Among 11 crystals with the zinc-blende structure, we look for one whose band gap equals 2.103 eV within 0.100 eV. GPAW calculates the band gap at the HSE06@PBE level for one candidate at a time. These calculations use structures previously relaxed with PBEsol. The following table gives the mean atomic mass of every candidate.

| candidate | mean atomic mass (u) |
|---|---|
| GeC | 42.32 |
| GaP | 50.35 |
| CdS | 72.23 |
| GaSb | 95.74 |
| AlP | 28.98 |
| AlSb | 74.37 |
| CaTe | 83.84 |
| BN | 12.41 |
| GaN | 41.87 |
| BAs | 42.87 |
| SiSn | 73.40 |

Earlier results show a trend within crystals with the zinc-blende structure. A higher mean atomic mass mostly comes with a smaller band gap, which points to the next candidate.

Starting with AlSb, we obtain 1.732 eV. Too low. The next choice is CdS, with a lower mean atomic mass of 72.23 u, and it returns 2.037 eV. With 2.037 eV, CdS satisfies the target of 2.103 eV. We stop after two runs.